The question is which of 8 crystals of space group C2/m that contain selenium has a mean nearest-neighbour distance of 2.85 Å, within 0.02 Å. I calculate the mean nearest-neighbour distance for one candidate at a time with PET-OMAD-S+D3(BJ) in UPET.

Known beforehand is the mean atomic mass of each candidate, as listed here:

```json
[
  {"candidate": "MoSeS", "mean atomic mass (u)": 69},
  {"candidate": "Mo2SeS3", "mean atomic mass (u)": 61},
  {"candidate": "WMoSe4", "mean atomic mass (u)": 99},
  {"candidate": "SeO3", "mean atomic mass (u)": 32},
  {"candidate": "Sb4Te3Se3", "mean atomic mass (u)": 111},
  {"candidate": "WSeS", "mean atomic mass (u)": 98},
  {"candidate": "BiSbTeSe2", "mean atomic mass (u)": 123},
  {"candidate": "BiSbTe2Se", "mean atomic mass (u)": 133}
]
```

For crystals of space group C2/m that contain selenium, earlier results show the mean atomic mass and the mean nearest-neighbour distance mostly rising together: a higher mean atomic mass, a larger mean nearest-neighbour distance. I choose the candidates with this in mind.

The first candidate is BiSbTe2Se, which gives 2.96 Å. The value is above the target. I move to BiSbTeSe2, whose mean atomic mass is lower (123 u), and obtain 2.86 Å. BiSbTeSe2 meets the target of 2.85 Å with 2.86 Å. The search took two runs.